We have 9 crystals of space group P4/mmm and want one with a formation energy of -2.6353 eV/atom, give or take 0.1000 eV/atom. The formation energy is calculated with PBEsol, using VASP, for one crystal at a time.

For each candidate, the mean nearest-neighbour distance is known from previous calculations. We list these values first.

```
candidate   mean nearest-neighbour distance (Å)
Cs2LiGaCl6                               2.6001
Co2RuMo                                  2.5634
BaGeSO2                                  2.2791
Zr2NiPt                                  2.7911
Ca2TiSnO6                                2.0957
Ni4Cu5Pt                                 2.4364
LiLaSn2O6                                2.1727
Ti2MnCo                                  2.5267
RbLiTa2O6                                2.1521
```

We can use what is known about crystals of space group P4/mmm. In earlier results, those with a larger mean nearest-neighbour distance mostly had a higher formation energy, and we choose the next candidate accordingly. For Co2RuMo, our first candidate, the calculation gives -0.0246 eV/atom. Since we are above the target, we move to a smaller mean nearest-neighbour distance. The candidate is Ca2TiSnO6 (2.0957 Å), and it gives -2.6920 eV/atom. So this crystal fits the target within the tolerance, and we stop here.